I searched for the pressure that gives In2O3 (corundum) a shortest interatomic distance of 2.111 Å, accepting a deviation of 0.002 Å. All runs used PBEsol with the unnamed plane-wave code. The available settings are limited to -2, -1, 0, 0.3, 5 and 7.5 GPa, so the answer has to be taken from among these.

At 0 GPa, the calculation gives 2.131 Å.

Because pressure usually brings the atoms closer together, and the current value is too high, the appropriate next step is 7.5 GPa. The run there gives 2.101 Å.

Linearly, the target would be reached at about 5.00 GPa. The nearest setting available is 5 GPa, and it yields 2.110 Å.

This agrees with 2.111 Å within the tolerance, so no further runs are needed.